For MnPSe3 (R-3) I look for the pressure that brings the band gap to 0.15 eV, give or take 0.03 eV, using rev-vdW-DF2 in VASP. I can only run the calculations at 0, 2, 4 and 8 GPa.

Run 1, at 0 GPa, gives 0.71 eV.
My first run was at one end of the range of settings, and its value came out too high. That leaves only settings on one side, so I ran 4 GPa next. It gives 0.45 eV.
From a straight line through the last two runs the target should lie at about 8.6 GPa. At 8 GPa, the closest I can use, I get 0.16 eV.
This is close enough to 0.15 eV, and the search ends.